### Finding a set longitudinal speed of sound among crystals of two elements

Which of 12 crystals of two elements has a longitudinal speed of sound of 3.185 km/s, within 0.200 km/s? Runs with PET-MAD-S 1.6 in UPET test one candidate at a time.

Known values of mean nearest-neighbour distance from earlier calculations are given in the table for each candidate.

```
candidate           mean nearest-neighbour distance (Å)
NbW3 (P4/mmm)                                      2.77
Ta5W3 (P2/m)                                       2.77
Li3In (Fm-3m)                                      2.88
CdTe (P6_422)                                      2.87
CdTe (zinc blende)                                 2.84
Mg3P2 (P-3m1)                                      2.58
NaBr (NiAs type)                                   3.01
NbP (WC type)                                      2.54
ReGe2 (C2/m)                                       2.55
TiSi (Cmmm)                                        2.61
Ge7Pb (Amm2)                                       2.51
AgPd (P4/mmm)                                      2.82
```

Earlier results for crystals of two elements show a trend. Those with a larger mean nearest-neighbour distance mostly have a lower longitudinal speed of sound. This guides the choice of candidates. ReGe2 is calculated first. The longitudinal speed of sound is 4.683 km/s. This is too high. The next choice is NbW3, whose mean nearest-neighbour distance is larger, at 2.77 Å. It gives 4.555 km/s. The last result is too high, so the search moves to a larger mean nearest-neighbour distance. Li3In (2.88 Å) gives 3.501 km/s. Too high. So the next candidate has a larger mean nearest-neighbour distance. This is NaBr, at 3.01 Å. Result: 3.284 km/s. This is the crystal we were looking for. No further candidate is needed.